Among 12 crystals that contain chlorine, a crystal is sought whose shear modulus equals 4.5 GPa to within 0.5 GPa. Candidates are calculated one after the other with SevenNet-l3i5+D3(BJ) in SevenNet 0.13.0.

Earlier calculations provide the volume per atom for each candidate, as given in the following table.

| candidate | structure | volume per atom (Å³) |
|---|---|---|
| Hg3Bi2S2Cl8 | C2/m | 26.72 |
| ZrHfI4Cl4 | P2 | 34.08 |
| ScTaCl8 | P2 | 26.60 |
| Ba3SrCl4F4 | I4mm | 22.64 |
| Zn2PCl | P3m1 | 22.53 |
| Rb3Mo2Cl9 | P6_3/mmc | 27.24 |
| CsRbCl2 | P4/mmm | 33.10 |
| Ba2SrPbI2Cl2F4 | Pm | 25.18 |
| Cs2GeI3Cl3 | R3m | 36.43 |
| Cs3MgCl5 | I4/mcm | 34.73 |
| KCdCClO3 | P-6m2 | 16.60 |
| ZrHf3N4Cl4 | Cm | 16.95 |

In earlier results for crystals that contain chlorine, the volume per atom and the shear modulus mostly move in opposite directions: a larger volume per atom goes with a lower shear modulus. This is used to select candidates.

1. The first candidate is Ba2SrPbI2Cl2F4, whose shear modulus comes out as 13.8 GPa.
2. Since the value is too high, a candidate with a larger volume per atom follows, namely Cs3MgCl5 with 34.73 Å³. The calculation gives 7.4 GPa.
3. The result lies above the target. Moving to a larger volume per atom, the next candidate is Cs2GeI3Cl3, at 36.43 Å³, and it gives 4.8 GPa.

The result matches the target of 4.5 GPa, so this is the crystal that was looked for.